### A screen of crystals that contain bromine by effective hole mass

The question here is which of 14 crystals that contain bromine reaches an effective hole mass of 0.6 mₑ, within 0.1 mₑ. Candidates are calculated one after the other with PBE, using GPAW.

Previous calculations provide the minimum direct gap of each candidate. They are summarised in the table below.

| candidate | structure | minimum direct gap (eV) |
|---|---|---|
| CsGeI2Br | Pmmm | 1.88 |
| CuBr | zinc blende | 0.41 |
| CsRb3H2Br2 | I4/mmm | 3.01 |
| Li2Ag2BrCl3 | Pmm2 | 2.46 |
| Cs2LiSbBr6 | Amm2 | 0.58 |
| Na2LiBr2Cl | P3m1 | 4.30 |
| Rb3I2Br | P-3m1 | 3.73 |
| LiAgBrCl | P4/mmm | 3.18 |
| Y2MgP2Br2 | R3m | 1.32 |
| Na3I2Br | P-3m1 | 3.31 |
| CsTlBrCl | P4mm | 2.94 |
| Cs2Pb2Br3Cl3 | P-4m2 | 1.91 |
| CsRbLi4Br6 | C2/m | 4.21 |
| Mn2BiBr | P-6m2 | 0.35 |

The choice of candidates is guided by earlier results for crystals that contain bromine. In these, a larger minimum direct gap has mostly come with a larger effective hole mass.

For the first candidate, CsGeI2Br, the calculation gives 0.4 mₑ. To bring the result up, the search picks a crystal with a larger minimum direct gap: Cs2Pb2Br3Cl3 (1.91 eV). It gives 0.2 mₑ. With Cs2Pb2Br3Cl3, the result went the wrong way. This shows that the minimum direct gap is not the only factor, and the search continues from here. To bring the result up, the search picks a crystal with a larger minimum direct gap: CsTlBrCl (2.94 eV). It gives 0.6 mₑ. This crystal meets the target of 0.6 mₑ, which ends the search.